**A survey of crystals of space group Amm2 for a target effective hole mass**

There are 10 crystals of space group Amm2 to choose from, and the aim is an effective hole mass of 0.8 mₑ, within 0.1 mₑ. Each candidate's effective hole mass is computed separately at the r2SCAN level in GPAW 26.7.0. Previous calculations provide the band gap for all of the candidates. These values are given below.

| candidate | band gap (eV) |
|---|---|
| BaHf2PbO6 | 4.2 |
| KScTi2O6 | 2.8 |
| MgCd3O4 | 0.7 |
| Hf2SnPb3O9 | 3.2 |
| ZrTiPb2O6 | 3.1 |
| Zn3CdO4 | 0.7 |
| MgZn3O4 | 1.8 |
| AlIn3Sb2P2 | 0.4 |
| HfTiPb2O6 | 3.1 |
| KHf2BiO6 | 4.1 |

Among crystals of space group Amm2, a larger band gap has generally gone together with a larger effective hole mass in earlier results. The search makes use of this.

1. The calculation for HfTiPb2O6, the first candidate, yields 0.5 mₑ.
2. This is too low, so a crystal with a larger band gap is taken next: KHf2BiO6, whose band gap is 4.1 eV. It gives 1.8 mₑ.
3. A linear estimate places the target at a band gap of about 3.3 eV, and the remaining candidate nearest to it is Hf2SnPb3O9, whose band gap is 3.2 eV. Its result is 0.8 mₑ.

This is the crystal that was looked for, and no further candidates need be examined.